The question here is at which biaxial strain in the (10-10) plane the minimum direct gap of ScAlN2 (R-3m) reaches 1.51 eV, within 0.01 eV. We answer it with PBE calculations in the unnamed code. Runs can be done at 0, +1.2, +2.4 and +3.6 %, but not at any setting in between or beyond.

We start at +1.2 % and get 1.48 eV. That is too low, and one run does not show which way to go, so a second run is made at +2.4 %. It gives 1.41 eV. The step made things worse, so the next run is at 0 %, in the opposite direction, and gives 1.55 eV. The search ends without a match. The neighbouring settings 0 % and +1.2 % give results on either side of 1.51 eV, and neither falls within the tolerance. Closest is +1.2 %, at 1.48 eV. Drawing a straight line between them puts the target at roughly +0.7 %.